Which of 15 crystals that contain zirconium has a Young's modulus of 66.8 GPa, within 10.0 GPa? The Young's modulus is calculated for one candidate at a time, with PET-OMAD-S in UPET 0.3.1.

Earlier calculations provide the formation energy of every candidate. The values are shown below.

```
candidate    structure  formation energy (eV/atom)
ZrTiCu2           Amm2                      −0.078
Zr5HfTi4Si6       Amm2                      −0.903
ZrPtSi2         Pmn2_1                      −0.804
Zr2HfNb2N5         R3m                      −1.652
ZrHfSiGe            Pm                      −0.889
ZrNbSi2           Pmmm                      −0.504
ZrTiC2            C2/m                      −0.861
ZrHf4N5           Immm                      −1.947
ZrSi              Cmcm                      −1.029
Zr3C2             R-3c                      −0.713
ZrNbCN            P4mm                      −1.212
Zr2Nb3C2N3          Cm                      −1.209
Zr2VN3           P-3m1                      −1.645
ZrSiGeC            R3m                      −0.014
ZrHf2TiN4         Cmmm                      −1.937
```

Earlier results for crystals that contain zirconium show that those with a higher formation energy mostly have a lower Young's modulus. This was used to guide the choice of candidates.

1. First, ZrHfSiGe is calculated, giving a Young's modulus of 183.0 GPa.
2. With the result too high, ZrNbSi2 is taken next, as its formation energy of −0.504 eV/atom is higher. It gives 139.3 GPa.
3. A crystal with a higher formation energy is required, as the last value is too high. ZrTiCu2, whose formation energy is −0.078 eV/atom, yields 71.2 GPa.

The target of 66.8 GPa is matched within the tolerance by this crystal, and the search was closed after three runs.